# In search of the right thickness of a film with (001) faces: the mean nearest-neighbour distance of YC2 (I4/mmm)

My question here is simple: what thickness of a film with (001) faces brings the mean nearest-neighbour distance of YC2 (I4/mmm) to 1.653 Å, give or take 0.001 Å? To find out, I ran r2SCAN calculations in the unnamed plane-wave code. The settings available to me were limited to 6.1, 9.2, 12.3 and 15.4 Å.

I started at 6.1 Å and got 1.643 Å.

Because I had started at an extreme setting and fallen short, there was only one direction left to go. I moved to 12.3 Å and obtained 1.658 Å.

6.1 Å and 12.3 Å lie on either side of the target, so 9.2 Å is the natural next step. It gives 1.654 Å.

This is within the tolerance, so the search is over.